Screening crystals of three elements for a wanted c-axis phonon-limited electron mobility at 300 K

Using r2SCAN in VASP 6.6.1, we calculate the c-axis phonon-limited electron mobility at 300 K of 13 crystals of three elements one by one until one comes within 30.00 cm²/(V s) of 375.73 cm²/(V s). For the mobility, the bands were fitted to HSE06 in VASP, and the electron–phonon couplings come from a GGA in Quantum ESPRESSO. Here is the effective electron mass of each candidate, taken from earlier calculations.

| candidate | electron mass (mₑ) |
|---|---|
| SrAsH (R3m) | 0.375 |
| SrCa2N2 (P-3m1) | 0.278 |
| BaAsH (R3m) | 0.423 |
| AlGa2As3 (I-4m2) | 0.083 |
| ZnBeTe2 (P3m1) | 0.357 |
| GaAgO2 (R-3m) | 0.346 |
| InAuS2 (R-3m) | 0.213 |
| SrCa2P2 (P-3m1) | 0.742 |
| SrMgTe2 (R-3m) | 0.378 |
| BeGeN2 (I-42d) | 0.373 |
| InAsO3 (R3m) | 0.481 |
| ScAuO2 (R-3m) | 0.627 |
| Al2CO (I-42d) | 0.375 |

Among crystals of three elements, a larger effective electron mass has mostly gone together with a lower c-axis phonon-limited electron mobility at 300 K in earlier results, which helps guide the choice here. Starting with AlGa2As3, we get 4707.05 cm²/(V s). That is too high. The next candidate, ScAuO2, has a larger effective electron mass (0.627 mₑ) and gives 59.98 cm²/(V s). That is too low. The next candidate, InAsO3, has a smaller effective electron mass (0.481 mₑ) and gives 58.09 cm²/(V s). InAsO3 does not follow the rule of thumb: its result moved away from the target. So the effective electron mass is not everything, and we continue. To bring the value up, we choose a crystal with a smaller effective electron mass, namely BaAsH (0.423 mₑ). The result is 50.98 cm²/(V s). The result for BaAsH moved away from the target, against the rule of thumb, so the effective electron mass is not all that counts here. We carry on with the search. Since that falls short, we go for a smaller effective electron mass. SrMgTe2, with an effective electron mass of 0.378 mₑ, gives 99.75 cm²/(V s). The result is below the target, so we move to a smaller effective electron mass and try GaAgO2, at 0.346 mₑ. It gives 366.97 cm²/(V s). So this crystal matches within the tolerance, and the search stops here.